Calculations at the PBEsol level in Quantum ESPRESSO were used to locate the pressure at which Li2TaNbO6 (R3) attains a band gap of 3.522 eV, to within 0.006 eV. Runs can be carried out only at 0, 1.5, 3, 4.5 and 6 GPa, with no intermediate settings.

A first calculation at 3 GPa gives a value of 3.571 eV. This is too high, and since a single run does not show which direction to take, a second run was made at 1.5 GPa, giving 3.540 eV.

A straight line through the last two runs reaches the target at about 0.6 GPa. The nearest available setting is 0 GPa, which gives 3.509 eV. Between the neighbouring settings 0 GPa and 1.5 GPa, the result passes through the target of 3.522 eV, yet neither of them lies within the tolerance. The setting 0 GPa comes closest, giving 3.509 eV, and a straight line between the two results reaches the target at about 0.6 GPa.